For CdCu7O8 (P3m1), the biaxial strain in the (0001) plane is to be found at which the mean nearest-neighbour distance equals 1.9204 Å within 0.0005 Å. Runs are made with PBEsol in VASP. The available settings are restricted to -1.5, -1, -0.5 and 0 %.

A first calculation is made at 0 %, with the result 1.9272 Å. A value that is too high has been obtained up to this point. Given that stretching a crystal usually moves its atoms apart, the next run is made at -1 %. The result is 1.9201 Å. With this result inside the tolerance, the search is complete after two runs. From interpolation between the runs, about -0.958 % is estimated for exactly 1.9204 Å.